We calculate the band gap of 12 crystals of space group P2_1/c one after the other with PBE0@PBE in GPAW 26.7.0, until a value lies within 0.20 eV of 6.53 eV. The geometries come from a prior relaxation with r2SCAN.

The mean atomic mass of each candidate, known beforehand, is listed here.

| candidate | mean atomic mass (u) |
|---|---|
| NaTeHO4 | 31 |
| NaHSO4 | 17 |
| HgP4 | 65 |
| Li2SO4 | 16 |
| Na3YCl6 | 37 |
| K6Si2O7 | 27 |
| CaMgTe4 | 96 |
| ZrHfO4 | 56 |
| Li2SeO4 | 22 |
| TaNO | 70 |
| NaHSeO4 | 24 |
| ZrO2 | 41 |

Within crystals of space group P2_1/c, earlier results link a higher mean atomic mass to a smaller band gap in most cases. Candidates are chosen with this in mind.

1. The first candidate is Li2SeO4, with a band gap of 7.18 eV.
2. To bring the value down, NaTeHO4 is chosen for its higher mean atomic mass of 31 u. It yields 5.02 eV.
3. From a straight line through the last two points, the target lies at a mean atomic mass of about 25 u, so NaHSeO4, the nearest remaining candidate at 24 u, is next and gives 6.57 eV.

This value matches the target of 6.53 eV within the tolerance, so the search ends with this crystal.